At which biaxial strain in the (0001) plane does the volume per atom of SnS2 (CdI2 type) reach 22.76 Å³, to within 0.04 Å³? Calculations with r2SCAN+D3(BJ) in the unnamed plane-wave code answer the question. The available runs cover -2.4, -1.6, -0.8 and 0 % and nothing in between.

A first run at 0 % returns 23.01 Å³.

The value so far is too high. Since stretching a crystal usually gives it more volume, the next setting to try is -1.6 %, which gives 22.54 Å³.

A linear estimate based on the last two runs lands at about -0.85 %, so the next run uses -0.8 %, the nearest available setting. It gives 22.78 Å³.

This result falls inside the tolerance, and the search stops here.